The maximum atomic spin moment of crystals that contain palladium: locating a crystal with a wanted value

The question is which of 14 crystals that contain palladium has a maximum atomic spin moment of 2.964 μB, within 0.100 μB. It is answered by calculating the maximum atomic spin moment of the candidates one by one, with PBEsol in FLEUR.

From earlier calculations, the density of states near the Fermi level is already available for every candidate. These values are shown below.

\begin{tabular}{lrr}
\hline
candidate & structure & DOS within 0.2 eV of the Fermi level (states/eV per atom) \\
\hline
Ni3Pd & Pmmn & 1.9 \\
CeMgPd & P-62m & 2.6 \\
Fe6NiPd & P4/mmm & 1.0 \\
Mn2PdPt & Pmmm & 0.5 \\
MnCoCu3Pd3 & P-4m2 & 1.1 \\
GdPd & Cmcm & 0.8 \\
Ni4Pd & C2/m & 1.6 \\
Fe3Pd3Pt2 & P-4m2 & 0.9 \\
FePd6Sb & P4/mmm & 0.7 \\
Fe2PdPt & I4/mmm & 0.6 \\
CoNi6Pd & R-3m & 1.5 \\
Fe2Pd & P-3m1 & 1.1 \\
NiPd & C2/m & 1.6 \\
Co2PdGe & Heusler & 1.2 \\
\hline
\end{tabular}

Among crystals that contain palladium, a higher density of states near the Fermi level has mostly been found together with a smaller maximum atomic spin moment in earlier results. The search is guided by this rule.

First, Ni3Pd is calculated, and a value of 0.729 μB is found. This result is too low, so a crystal with a lower density of states near the Fermi level is chosen next: Co2PdGe, whose density of states near the Fermi level is 1.2 states/eV per atom. It gives 1.168 μB. The result lies below the target. For this reason Fe2PdPt is taken next, as its density of states near the Fermi level is lower (0.6 states/eV per atom). A value of 2.904 μB is obtained. This crystal is therefore the one that was looked for, and the search is complete.